Worked exercise: from a list of 13 films with (110) faces that contain nitrogen, identify one with an electron affinity of 2.06 eV, give or take 0.09 eV. The calculations use PBEsol in Quantum ESPRESSO 7.5 and are done one by one. For each candidate the mean nearest-neighbour distance has been calculated before, and the values are listed in the table.

| candidate | crystal structure | film | mean nearest-neighbour distance (Å) |
|---|---|---|---|
| Sc3InN4(110) | P4/mmm | 11.3 Å | 2.1987 |
| GaN(110) | zinc blende | 7.9 Å | 1.9016 |
| Sc4AlN5(110) | I4/m | 14.7 Å | 2.1072 |
| Ca2AuN(110) | Cmcm | 3.4 Å | 2.2976 |
| ScAlGaN3(110) | I4mm | 4.3 Å | 2.0310 |
| GaIn2N3(110) | – | 11 Å, Ga at the surface | 2.0342 |
| InAlN2(110) | P4/mmm | 4.4 Å | 2.0649 |
| GaAlN2(110) | P4/mmm | 18.6 Å | 2.0577 |
| Sc4GaN5(110) | C2/m | 8.9 Å | 2.0430 |
| AlN(110) | rock salt | 5.7 Å | 1.9068 |
| Ga5B2N7(110) | – | 11 Å, B at the surface | 1.7705 |
| Sc3AlInN5(110) | I4mm | 6.7 Å | 2.1111 |
| Sc2In3N5(110) | – | 8 Å, Sc at the surface | 2.1844 |

We are guided by earlier results for films with (110) faces that contain nitrogen: within this group, a larger mean nearest-neighbour distance mostly goes with a smaller electron affinity.

The search opens with InAlN2(110), which gives 3.65 eV. The result is above the target. The next candidate should have a larger mean nearest-neighbour distance, and Ca2AuN(110), at 2.2976 Å, gives 2.07 eV. This is the crystal we were looking for, so the search ends here.